### Target band gap of SiO2 (P3_221) via control of share of Si replaced by Ti

This search determines the share of Si replaced by Ti that brings the band gap of SiO2 (P3_221) to 3.768 eV, within 0.090 eV. Calculations use revPBE and are performed in Quantum ESPRESSO. Prior to these calculations, all structures were relaxed with PBEsol. Runs are available only at the following settings: 0, 33.3, 66.7 and 100 %.

Starting at 33.3 %, the result is 4.320 eV. The value is too high, and the direction of change is not yet known. A second run at 100 % gives 3.476 eV. The last two results, joined by a straight line, put the target near 77 %. The run is made at 66.7 %, the closest available setting, and gives 3.712 eV. The tolerance is met. No further runs are made.